**Search for the pressure that gives BaAl4 (I4/mmm) the wanted mean nearest-neighbour distance**

At which pressure does the mean nearest-neighbour distance of BaAl4 (I4/mmm) reach 2.823 Å, within 0.006 Å? This was determined with r2SCAN calculations in GPAW. Only the settings 0, 2, 4 and 8 GPa were accessible in the calculations.

Starting at 0 GPa, the calculation yields 2.875 Å. It is known that pressure usually brings the atoms closer together. With the current value too high, 4 GPa is chosen next and yields 2.810 Å. With the target enclosed by the values at 0 GPa and 4 GPa, an intermediate setting, 2 GPa, is chosen, yielding 2.840 Å. No available setting meets the target. Between the neighbouring settings 2 GPa and 4 GPa the results bracket 2.823 Å, but both lie outside the tolerance. Linear interpolation gives about 3.1 GPa for the target, and the closest result is that of 4 GPa, at 2.810 Å.